Among 8 crystals of space group I4mm that contain copper, I looked for one with a Fermi velocity of 1.22 ×10⁵ m/s (within 0.02 ×10⁵ m/s), calculating the candidates one after another with PBE in GPAW.

For each candidate, the volume per atom is known from previous calculations and is shown below.

```
candidate  volume per atom (Å³)
VCoCu                      12.0
NiCuRu                     12.4
CoCuRu                     12.3
NiCuRh                     12.6
AlCuRu                     13.3
TiNiCu                     13.0
CoCuPt                     13.1
CuSnO2                     16.1
```

The choice of candidates is guided by earlier results for crystals of space group I4mm that contain copper, in which a larger volume per atom has mostly gone together with a higher Fermi velocity.

The first candidate is AlCuRu, and its Fermi velocity comes out at 2.87 ×10⁵ m/s.

The result is too high, so a crystal whose volume per atom is smaller comes next. That is VCoCu (12.0 Å³), which gives 1.23 ×10⁵ m/s.

This is the one we were after, which ends the search after two runs.